## Tuning the minimum direct gap of Si (diamond) by thickness of a hydrogen-capped film with (110) faces

The task is to locate the thickness of a hydrogen-capped film with (110) faces for which the minimum direct gap of Si (diamond) equals 2.856 eV, with a tolerance of 0.070 eV. All runs use HSE06@PBE in GPAW. The calculations start from structures previously relaxed with PBEsol. Because the runs were restricted to 3.8, 7.7, 11.5 and 15.4 Å, intermediate settings are not considered here.

Starting at 7.7 Å, the calculation returns 1.858 eV.

With the result below the target and no direction yet known, a second run at 3.8 Å is needed. It gives 2.869 eV. This lies within the tolerance, and the search ends.